The pressure at which the lattice parameter a of Pb5Te4S (I4/mmm) reaches 4.48 Å, within 0.01 Å, is sought by calculations with PBE in CP2K. Runs are possible only at the following settings: 0, 1, 2, 3 and 4 GPa.

At 0 GPa, a value of 4.58 Å is obtained in the first run. The value obtained so far is too high. Since pressure usually shortens the lattice parameters, 1 GPa was run next, and 4.55 Å was obtained.

A straight-line estimate through the last two points gives about 3.3 GPa. The nearest available setting is 3 GPa, and it yields 4.48 Å. The result is close enough to 4.48 Å, so the search is ended. In total, three runs were made.